Sought: which of 13 crystals that contain sulfur has a formation energy of -0.6708 eV/atom, within 0.0500 eV/atom. The formation energy is calculated with r2SCAN in VASP, one candidate at a time. Listed below is the mean atomic mass of each candidate, known beforehand.

| candidate | structure | mean atomic mass (u) |
|---|---|---|
| Li2ZnSnS4 | I-4 | 40.8 |
| GaBiTeS2 | Imm2 | 94.1 |
| Cd5Se2S3 | I-4m2 | 81.6 |
| Al4TeS3 | Pm-3m | 41.5 |
| Sn4Te2SeS | C2/m | 105.1 |
| Ge4TeSe2S | P4/mmm | 76.0 |
| Sn2Pb3Se3S2 | Cm | 116.0 |
| LiSbS2 | C2/c | 48.2 |
| Li4SO | P-43m | 12.6 |
| GeBi2Te2S2 | Imm2 | 115.7 |
| In3BiS6 | P2_1/m | 74.6 |
| SrNiSO2 | Cmcm | 42.1 |
| Ga2In6Te7S | Amm2 | 109.6 |

Among crystals that contain sulfur, a higher mean atomic mass has mostly gone with a higher formation energy in earlier results. The choice is guided by this.

1. For Ge4TeSe2S, taken first, the formation energy is -0.0686 eV/atom.
2. The result is too high, so a crystal with a lower mean atomic mass is taken next: Li2ZnSnS4, with 40.8 u. It gives -1.0694 eV/atom.
3. The last two results, joined by a straight line, point to a mean atomic mass of about 54.8 u. Nearest among those left is LiSbS2 (48.2 u), which gives -0.7902 eV/atom.
4. Below target, so the next candidate has a higher mean atomic mass: In3BiS6 at 74.6 u, giving -0.6568 eV/atom.

The target of -0.6708 eV/atom is met by this crystal. The search is complete after four runs.